In this example we want to find the pressure at which the mean nearest-neighbour distance of Si3GeC2 (Cmc2_1) comes to 1.9474 Å, within 0.0030 Å. We answer this with calculations using PBEsol in GPAW. Only 0, 4, 8 and 16 GPa are available as settings for the runs, and any answer must be chosen from among them.

At 0 GPa, the starting point of the search, the result is 1.9769 Å. Since the result so far is too high and since pressure usually brings the atoms closer together, the sensible next step is 4 GPa. Running it gives 1.9623 Å.

If we draw a straight line through the two most recent results, it meets the target near 8.1 GPa. We therefore run at 8 GPa, the closest available setting, and get 1.9487 Å. That result is close enough to the target, 1.9474 Å, and the search ends after three runs.